This search concerns TiSi2 (Fddd). We want the thickness of a film with (001) faces at which its density of states near the Fermi level is 0.565 states/eV per atom, within 0.020 states/eV per atom. All runs use PBEsol in the unnamed code. You can run the calculation at 4.2, 8.5, 12.7 and 17 Å, but at no other setting.

The search starts at 8.5 Å, with a result of 0.735 states/eV per atom. This is too high. One run does not show which way to go. So we make a second run at 17 Å. It gives 0.478 states/eV per atom. The target lies between the results at 8.5 Å and 17 Å. So we try 12.7 Å, which lies between them. The result is 0.562 states/eV per atom. This is within the tolerance, so the search ends.

The next table shows every run described above, in order.

| thickness (Å) | DOS within 0.2 eV of the Fermi level (states/eV per atom) |
|---|---|
| 8.5 | 0.735 |
| 17 | 0.478 |
| 12.7 | 0.562 |